**Screening crystals of space group P4/mmm for a chosen value of the density**

Calculations with PBE in VASP 6.6.1 are used, one candidate at a time, to find which of 11 crystals of space group P4/mmm has a density of 1.88 g/cm³ to within 0.20 g/cm³. Already known for all candidates, the mean atomic mass is collected in the table below.

| candidate | mean atomic mass (u) |
|---|---|
| Ge3P4 | 48.8 |
| InTe4 | 125.0 |
| Co2Si | 48.7 |
| GaWTe3 | 127.3 |
| SrB5Te | 38.5 |
| Li5GeF | 18.0 |
| ScIn3SbP | 90.4 |
| ZrAl5N6 | 25.8 |
| DyGe3P | 82.3 |
| Zr3W4Se | 136.0 |
| Al6FeCo5 | 42.7 |

As earlier results for crystals of space group P4/mmm show, those with a higher mean atomic mass tend to have a higher density, which serves as a guide in choosing candidates.

For Al6FeCo5, the first candidate, the density comes out as 6.10 g/cm³. The result is too high, so the next candidate should have a lower mean atomic mass: Li5GeF, at 18.0 u, which gives 1.79 g/cm³. Since the result is close enough to the target of 1.88 g/cm³, this is the crystal sought, found after two runs.